## Adjustment of strain along [0001] under uniaxial stress to reach a set volume per atom for GaInP2 (P3m1)

This search determined the strain along [0001] under uniaxial stress at which the volume per atom of GaInP2 (P3m1) equalled 23.170 Å³ within 0.010 Å³, using MACE-MPA-0+D3(BJ) in MACE 0.3.16. Calculations could be carried out only at -1, -0.5, 0, +0.5 and +1 %.

The first run, at +1 %, gave 23.207 Å³. The result up to this point was too high. Because stretching a crystal usually gives it more volume, the setting was changed to 0 %. This gave 23.088 Å³. The straight line through the two most recent results crossed the target near +0.69 %. At +0.5 %, the nearest available setting, the result was 23.147 Å³. The search ended without a matching setting. Between +0.5 % and +1 %, which were adjacent, the results bracketed 23.170 Å³ without either lying within the tolerance. The nearest value, 23.147 Å³, belonged to +0.5 %. A straight line through both results crossed 23.170 Å³ near +0.69 %.